Searching crystals that contain sulfur for a crystal with a target band gap

The task was to identify, among 12 crystals that contain sulfur, a crystal with a band gap of 1.62 eV ± 0.10 eV. I calculated candidates one by one using PBEsol+D3 in GPAW. The geometries come from a prior relaxation with PBEsol.

Known mean atomic mass of the candidates:

\begin{tabular}{lrr}
\hline
candidate & structure & mean atomic mass (u) \\
\hline
K6SeS2 & I4/mmm & 41.96 \\
CS2 & Ima2 & 25.38 \\
Zn3PbSe2S2 & Cmm2 & 78.18 \\
MgCdS2 & P3m1 & 50.21 \\
Zn3SnSe2S2 & Cmm2 & 67.11 \\
AlAgSeS & I2\_12\_12\_1 & 61.47 \\
Cd2TeS & R3m & 96.12 \\
Na3BS3 & C2/c & 25.14 \\
SiSeS & P1 & 46.37 \\
Na4CaCS & P-6m2 & 25.16 \\
Zn3Cd3SeS5 & P3m1 & 64.39 \\
Zn2Cd2TeS3 & P3m1 & 72.42 \\
\hline
\end{tabular}

For crystals that contain sulfur, earlier results show that a higher mean atomic mass mostly goes with a smaller band gap, and I choose the next candidate on that basis.

I started with Zn2Cd2TeS3 and obtained 0.00 eV. Since the value falls short of the target, I took K6SeS2, whose mean atomic mass is lower at 41.96 u. The result was 2.24 eV. By a linear estimate from the last two results, the target corresponds to a mean atomic mass near 50.39 u. The closest candidate left is MgCdS2, at 50.21 u. It gave 1.72 eV. That matches the target of 1.62 eV within the tolerance, so this is the crystal I was after.